**Finding the share of Te replaced by S that gives CdTe (zinc blende) a chosen lattice parameter a**

The question here is at which share of Te replaced by S the lattice parameter a of CdTe (zinc blende) reaches 6.48 Å, within 0.03 Å. We answer it with calculations using PBEsol in VASP. Keep in mind that runs exist for 0, 25, 50, 75 and 100 % only.

The first run, at 50 %, gives 6.16 Å. Too low. Since one point says nothing about the direction, we make a second run at 100 %, which gives 5.83 Å.

From a linear estimate based on the last two runs, the target should lie at about 2 %. Running at 0 %, the closest available setting, gives 6.49 Å. This is within the tolerance, so the search stops here.